### Matching a target Debye temperature within a set of crystals of two elements

Calculations with SevenNet-l3i5, performed in SevenNet for one candidate at a time, are used to find which of 11 crystals of two elements has a Debye temperature of 346.34 K to within 8.00 K.

The table below lists the mean nearest-neighbour distance of the candidates, taken from earlier calculations.

| candidate | structure | mean nearest-neighbour distance (Å) |
|---|---|---|
| NiO | R-3m | 2.112 |
| CoPd3 | Cu3Au type | 2.739 |
| Mn3Ga | Pm-3n | 2.339 |
| SiO2 | P3_221 | 1.625 |
| RuSi | P2_13 | 2.389 |
| Fe2Ni5 | C2/m | 2.470 |
| CoNi3 | I4/mmm | 2.481 |
| Co12W | Im-3 | 2.389 |
| NiPd | Imma | 2.634 |
| ZrSi | Cmcm | 2.615 |
| SiGe | zinc blende | 2.422 |

Since earlier results for crystals of two elements show a lower Debye temperature mostly where the mean nearest-neighbour distance is larger, the candidates are chosen with this in view. Starting with SiO2, one obtains a Debye temperature of 552.30 K. Since the result is too high, the search moves to a larger mean nearest-neighbour distance. The candidate Mn3Ga, whose mean nearest-neighbour distance is 2.339 Å, gives 432.67 K. The value is above the target. A larger mean nearest-neighbour distance is therefore sought, and NiPd (2.634 Å) is calculated next, giving 350.42 K. Accordingly, this is the crystal sought, and the search is concluded.